We looked for a crystal among 11 crystals that contain aluminium whose minimum optical phonon frequency is 56 cm⁻¹, with a tolerance of 4 cm⁻¹. Each candidate was calculated in turn with PET-OMat-S in UPET.

Here are the bulk moduli of all the candidates, as found in earlier calculations.

```
candidate   structure  bulk modulus (GPa)
Al3GaInP5         R3m                75.5
TiAl2Ru3        P-3m1               198.5
Al4GaSb5           Cm                48.6
AlGaIn4N6        P3m1               133.6
Al3Co2Ag       P4/mmm               129.5
Sc7AlN8          P2/m               196.9
Al4As3P         I-42m                70.8
AlInFe4B4        Cmmm               181.9
Ti4AlGeC2       P-6m2               143.6
Al4CoNiRu2       R-3m               184.8
AlGa3Sb2P6         P1                55.9
```

Our choice was guided by earlier results for crystals that contain aluminium, where those with a higher bulk modulus mostly also have a higher minimum optical phonon frequency.

We started with Al4As3P, which gives 102 cm⁻¹. The result is too high. Al4GaSb5, with a bulk modulus of 48.6 GPa, is a candidate with a lower bulk modulus, and it gives 55 cm⁻¹. That is close enough, so this is the one.